Using SevenNet 0.13.0 with SevenNet-l3i5, we calculate the mean nearest-neighbour distance of 14 crystals of space group I4/mmm, one at a time, until one reaches 1.73 Å within 0.04 Å.

For all candidates, the mean atomic mass is known in advance:

```
candidate  mean atomic mass (u)
CeAl4                     49.61
Cd2SiO4                   45.27
Ti3Al                     42.65
ZrH2                      31.08
KNi2Se2                   62.89
Hf2Cu                    140.18
CaC2                      21.37
CrN                       33.00
ZrW2Si2                  103.01
Na2PbO2                   57.04
Cd2SnF6                   50.84
Ti2Co                     51.56
CaFe2As2                  60.32
LaCo2B2                   55.68
```

For crystals of space group I4/mmm, earlier results suggest that the mean nearest-neighbour distance is mostly larger where the mean atomic mass is higher, and the search follows this trend.

Starting with Cd2SnF6, we obtain a mean nearest-neighbour distance of 2.41 Å. The value is above the target. The next candidate should have a lower mean atomic mass. ZrH2 has 31.08 u, and it gives 2.09 Å. To bring the value down, the search moves to a lower mean atomic mass and takes CaC2 (21.37 u), which gives 1.70 Å. The search ends here, since this crystal is the one that matches 1.73 Å.